A volume per atom of 11.0 Å³, with a tolerance of 0.6 Å³, is to be found among 12 crystals of space group Pmn2_1. Each candidate is calculated separately with MACE-MPA-0+D3(BJ) in MACE. The mean atomic mass is already known for every candidate and is listed below.

```
candidate  mean atomic mass (u)
CdBi2O6                    69.6
SnO                        67.4
ScInO3                     41.6
AlGaO3                     28.9
GaInSe2                    85.6
Mo2Se3S                    76.8
InBN2                      38.4
ZrTiO4                     33.8
ZrGeO4                     38.0
CdSe4S                     76.7
AlGaS3                     38.6
AlGaSe3                    66.7
```

For crystals of space group Pmn2_1, earlier results show that a higher mean atomic mass mostly goes with a larger volume per atom. This was used to guide the choice.

For Mo2Se3S, taken as the first candidate, 19.7 Å³ is obtained.

As the result is above the target, ScInO3 was chosen next for its lower mean atomic mass (41.6 u). This gives 11.3 Å³.

The search therefore stops here, since this is the crystal that was sought.